Which of 11 crystals that contain copper has a density of 7.270 g/cm³, within 0.100 g/cm³? The density is calculated for one candidate at a time with rev-vdW-DF2 in VASP 6.6.1.

The mean atomic mass is known for all candidates and is given below.

| candidate | structure | mean atomic mass (u) |
|---|---|---|
| Mg2ZnCu3O6 | Pm | 33.4 |
| Zn2Cu3Ge3O8 | P4mm | 41.7 |
| Cu2ICl | Amm2 | 72.4 |
| CuW | CsCl type | 123.7 |
| CuGeSb2S5 | P3m1 | 60.0 |
| AlCu | NiAs type | 45.3 |
| Mg3Cu2Cl2O4 | I4/mmm | 30.4 |
| CuGe2Pb3O6 | P4mm | 77.2 |
| ZnCdCuO3 | P4mm | 48.2 |
| CuSnS2 | P4mm | 61.6 |
| In3Cu5O4 | Cm | 60.5 |

For crystals that contain copper, earlier results give a useful rule: when the mean atomic mass is higher, the density is mostly higher too. The choice below follows this rule. Candidate 1 is Zn2Cu3Ge3O8, with a calculated density of 5.008 g/cm³. The value is short of the target, so a crystal with a higher mean atomic mass comes next. For CuSnS2, with 61.6 u, the result is 5.072 g/cm³. Too low. Following the rule of thumb, we pick CuGe2Pb3O6, with a higher mean atomic mass of 77.2 u. The result is 7.587 g/cm³. Linear estimate: a mean atomic mass of about 75.2 u. Nearest candidate left: Cu2ICl, with 72.4 u. Result: 5.810 g/cm³. The search stops after four runs without a result. According to the results so far and the guiding rule, the mean atomic mass of the wanted crystal should lie between 72.4 u and 77.2 u. No candidate left untried lies within this interval. The closest value came from CuGe2Pb3O6: 7.587 g/cm³.